To find the biaxial strain in the (10-10) plane at which AlN (P6_3/mmc) has a static permittivity of 39 within 4, runs at several settings are calculated with PBE in VASP. Calculations are available only at -1.5, -0.75, 0 and +0.75 %.

The first run, at 0 %, gives 29. That is too low. To find out which way the value moves, a second run is made at -0.75 %, and it gives 21. Drawing a straight line through the last two results puts the target near +0.94 %. The run is made at +0.75 %, the nearest available setting, and gives 50. Since 0 % and +0.75 % are neighbouring settings whose results bracket the target of 39, and neither is within the tolerance, no setting fits. The best available is 0 %, giving 29. Joining the two results by a straight line suggests about +0.36 %.